**Search over strain along [1-100] under uniaxial stress for a wanted band gap in SrCd2As2 (P-3m1)**

For SrCd2As2 (P-3m1), find the strain along [1-100] under uniaxial stress that gives a band gap of 0.22 eV, within 0.01 eV. Method revTPSS, program VASP. Geometries come from an earlier relaxation with PBEsol. The settings are limited to 0, +1, +2 and +3 %.

Beginning at 0 %: 0.36 eV. Since the first run already sat at an end of the range and came out too high, the search can only move the other way. +1 % gives 0.32 eV. A straight line through the last two results points to about +3.5 %. +3 % is the nearest setting and gives 0.22 eV. That meets the target of 0.22 eV within tolerance after three runs. Search complete.

Below is every run from this text, in run order.

\begin{tabular}{lr}
\hline
strain (\%) & band gap (eV) \\
\hline
0 & 0.36 \\
1 & 0.32 \\
3 & 0.22 \\
\hline
\end{tabular}